Goal: find the thickness of a film with (11-20) faces at which the surface energy of InBPN (P3m1) reaches 0.558 J/m², within 0.006 J/m². We run PBE calculations in VASP 6.6.1. The setup allows runs at 5.1, 6.8, 8.4 and 10.1 Å and at no other settings.

We start at 8.4 Å and get 0.573 J/m². The result lies above the target. To find out which way to go, we run at 5.1 Å and get 0.668 J/m². After a step the wrong way, we try the other side at 10.1 Å, which gives 0.554 J/m². The value is close enough to 0.558 J/m², so the search closes after three runs.